# Search over thickness of a film with (010) faces for a wanted ionisation energy of GaIn3Sb4 (Cm)

Which thickness of a film with (010) faces gives GaIn3Sb4 (Cm) an ionisation energy of 4.576 eV within 0.010 eV? Runs with PBE in VASP answer this. Calculations can be run at 4.6, 6.9, 9.3 and 11.6 Å and at no other settings.

First run at 6.9 Å gives 4.610 eV.
Too high, direction unknown from one run. Second run at 11.6 Å gives 4.529 eV.
The target lies between the results at 6.9 Å and 11.6 Å, so next 9.3 Å: 4.572 eV.
That matches 4.576 eV within tolerance, and the search stops here, after three runs.

The runs described above, in order:

<table>
<tr><th>thickness (Å)</th><th>ionisation energy (eV)</th></tr>
<tr><td>6.9</td><td>4.610</td></tr>
<tr><td>11.6</td><td>4.529</td></tr>
<tr><td>9.3</td><td>4.572</td></tr>
</table>